# A search among films with (11-20) faces for a prescribed ionisation energy

The target is an ionisation energy of 4.936 eV ± 0.070 eV. Among 11 films with (11-20) faces, candidates are calculated one by one using PBE (Quantum ESPRESSO). Previously calculated band gaps for all candidates are as follows.

```
candidate,crystal structure,film,band gap (eV)
AlGaPN(11-20),P3m1,10.6 Å,0.42
SrMoGeO6(11-20),P312,7.7 Å,1.47
Cd2TeSe(11-20),P3m1,6.8 Å,1.66
ScInCu2O4(11-20),P-3m1,8.3 Å,0.47
Al2AsP(11-20),R3m,7.9 Å,1.28
ZnS(11-20),P6_3mc,3.8 Å,2.99
AlIn4As4P(11-20),R3m,6.4 Å,0.58
Al2Ga3AsP4(11-20),R3m,3.9 Å,1.98
LiTaO3(11-20),R3c,10.4 Å,3.49
KCaCO3F(11-20),P-6m2,5.2 Å,3.86
AlH3(11-20),R-3c,9.0 Å,1.93
```

Earlier results for films with (11-20) faces show that a larger band gap mostly accompanies a higher ionisation energy. This trend guides the choice of candidates. For ScInCu2O4(11-20), the first candidate, the calculated ionisation energy is 4.424 eV. The last value lies below the target. Moving to a larger band gap, Al2AsP(11-20) (1.28 eV) is calculated, and 5.539 eV is obtained. A straight line through the last two results places the target at a band gap of about 0.84 eV. The closest remaining candidate is AlIn4As4P(11-20) (0.58 eV), which gives 5.072 eV. Over three runs, the search yields no match. A band gap between 0.47 eV and 0.58 eV is indicated for the sought crystal by the data obtained and by the search rule. Among the untried candidates, none lies within these bounds. AlIn4As4P(11-20) gives the closest result, 5.072 eV.